Searching crystals that contain aluminium for a wanted minimum direct gap

We are looking for a crystal among 10 crystals that contain aluminium whose minimum direct gap is 0.9 eV to within 0.2 eV. The minimum direct gap is calculated for one candidate after another, using LDA in Quantum ESPRESSO. The table below lists the mean nearest-neighbour distance for each candidate, taken from earlier calculations.

| candidate | structure | mean nearest-neighbour distance (Å) |
|---|---|---|
| AlB2N3 | P6_3mc | 1.5879 |
| AlGaInN3 | P2_1 | 1.9288 |
| ScAlN2 | R3m | 1.9328 |
| AlIn2N3 | P-3m1 | 2.1811 |
| Al3GaAs3P | R3m | 2.4009 |
| AlGa3P4 | R3m | 2.3370 |
| GaAlP2 | Pmc2_1 | 2.3386 |
| AlB5N6 | Cm | 1.5669 |
| Al4Sb3As | P3m1 | 2.5643 |
| Al2Ga3As2P3 | R3m | 2.3623 |

For crystals that contain aluminium, earlier results show that the mean nearest-neighbour distance and the minimum direct gap mostly move in opposite directions, so that a larger mean nearest-neighbour distance goes with a smaller minimum direct gap. We used this trend to pick the next candidate.

We start with GaAlP2. Its minimum direct gap is 1.5 eV.

That lies above the target, so we move to Al3GaAs3P, which has a larger mean nearest-neighbour distance of 2.4009 Å. The calculation gives 1.2 eV.

The result is above the target. Following the rule of thumb, we turn to a larger mean nearest-neighbour distance and try Al4Sb3As (2.5643 Å), which gives 0.3 eV.

In all, three runs were made. Read together with the rule behind the search, their results put the mean nearest-neighbour distance of the wanted crystal between 2.4009 Å and 2.5643 Å. No remaining candidate has a mean nearest-neighbour distance in that range, so the search ends without a result. The closest was Al3GaAs3P, at 1.2 eV.